## Finding the right strain along [0001] under uniaxial stress for the band gap of LaLuY2O6 (P3m1)

Our aim was to tune the strain along [0001] under uniaxial stress until the band gap of LaLuY2O6 (P3m1) came within 0.007 eV of 3.912 eV. All runs were done in Quantum ESPRESSO with PBE. The calculations could be done at 0, +1.5, +3 and +4.5 % only.

We started at 0 % and got 3.965 eV.

The value from the first run, at the extreme setting, was too high. With only one direction left to go, we moved on to +1.5 %. This run gave 3.930 eV.

We moved in the right direction, just not far enough. Going on to +3 % gives 3.897 eV.

We could not find a setting that hits 3.912 eV within the tolerance. It sits between the results of the neighbouring settings +1.5 % and +3 %. Of these, +3 % comes closest with 3.897 eV. Drawing a straight line between them suggests the target would be reached at about +2.3 %.